Calculations with PET-MAD-S 1.6 in UPET were made for one candidate after another, to find among 11 crystals that contain yttrium one with a maximum zone-centre phonon frequency without LO shift of 323.52 cm⁻¹ within 20.00 cm⁻¹. Before the search, the bulk modulus of each candidate was known from earlier calculations. The values were these.

```
candidate         bulk modulus (GPa)
YCd (CsCl type)                   65
Y3ScP4 (Pm-3m)                    83
LiY6Al (P-6m2)                    39
Y3Si2F (P-4m2)                    70
Y3CuN (Pm-3m)                     85
YIn4N5 (R-3m)                    179
CsY2AsC (P4mm)                    27
Y3ZnN (Pm-3m)                     77
YPd2Si2 (I4/mmm)                 129
YAg (Cmcm)                        63
Y2Sc3N5 (I4/mmm)                 164
```

Earlier results for crystals that contain yttrium had shown that those with a higher bulk modulus mostly had a higher maximum zone-centre phonon frequency without LO shift. This guided the choice of candidates.

First, Y3CuN was calculated, giving 402.63 cm⁻¹.

Since the value was above the target, the search moved to a lower bulk modulus with YAg, at 63 GPa, which gave 147.27 cm⁻¹.

A straight line through the last two results put the target at a bulk modulus of about 78 GPa. Of the remaining candidates, Y3ZnN (77 GPa) came nearest and gave 381.65 cm⁻¹.

From the last two results, a straight line gave a bulk modulus of roughly 74 GPa for the target. Y3Si2F, with 70 GPa, was nearest among those left and gave 337.16 cm⁻¹.

This crystal was the one sought, and no further candidates were examined.